### Reaching a wanted density in MnFe2Co8Ni (Cmm2) by adjusting the biaxial strain in the (001) plane

The question for MnFe2Co8Ni (Cmm2) is this: at which biaxial strain in the (001) plane does its density come to 8.80 g/cm³, within 0.01 g/cm³? Calculations with PBE in VASP 6.6.1 will tell us. In answering this, we are restricted to the settings at which a run can be made, namely -3.6, -2.4, -1.2 and 0 %.

Starting at 0 %, we obtain 8.62 g/cm³. To correct a value that is too low, we use the fact that stretching a crystal usually lowers its density. It points to -2.4 % as the next setting, for which we find 8.80 g/cm³. The result therefore lies close enough to the target of 8.80 g/cm³, and we stop after two runs.